Among 11 crystals that contain aluminium, we search for one whose formation energy is -1.8402 eV/atom within 0.1000 eV/atom. The candidates are calculated one by one with SevenNet-l3i5+D3(BJ), using SevenNet 0.13.0. From earlier calculations, the mean nearest-neighbour distance of each candidate is already known. The values are listed below.

```
candidate      structure  mean nearest-neighbour distance (Å)
Al4In4Sb4AsP3        R3m                                 2.50
Al4GaAs4P            I-4                                 2.41
KZr2AlO6            Pmmm                                 2.04
ScAl2InO6          P-3m1                                 1.93
ScAlIn2O6             R3                                 1.99
LuAl3O6              R-3                                 1.91
YAlN2               P3m1                                 1.98
Sc5Al3N8            R-3m                                 2.13
AlNO4             P3_221                                 1.44
Al2AsP               R3m                                 2.38
YScAl3N5            Imm2                                 2.07
```

To choose among the candidates, we relied on a trend seen in earlier results for crystals that contain aluminium: a larger mean nearest-neighbour distance mostly comes with a higher formation energy.

For LuAl3O6, the first candidate, the calculated formation energy is -3.1688 eV/atom.

The result is below the target. We therefore pick Al2AsP, whose mean nearest-neighbour distance is larger at 2.38 Å, and obtain -0.5172 eV/atom.

A linear estimate from the last two results gives a mean nearest-neighbour distance of about 2.15 Å. The closest remaining candidate is Sc5Al3N8, at 2.13 Å. It gives -1.7784 eV/atom.

That matches the target of -1.8402 eV/atom, and the search stops after three runs.